Calculations with SevenNet-0 in SevenNet 0.13.0 are used to find the strain along [010] under uniaxial stress at which Ba3HfTi2O9 (Pmm2) has a uniaxial stress of −1.800 GPa, within 0.300 GPa. Runs are restricted to -1.6, -0.8, +0.8 and +1.6 %.

A first run is made at +1.6 % and gives 3.201 GPa. Because more stretching needs more tensile stress, and the value so far is too high, the search was moved to +0.8 %. A value of 1.646 GPa was found. The last two runs, joined by a straight line, point to about −0.97 %. The nearest setting that can be used is −0.8 %, where −1.716 GPa is found. With this, −1.800 GPa is reached within the tolerance, and no further setting is tried.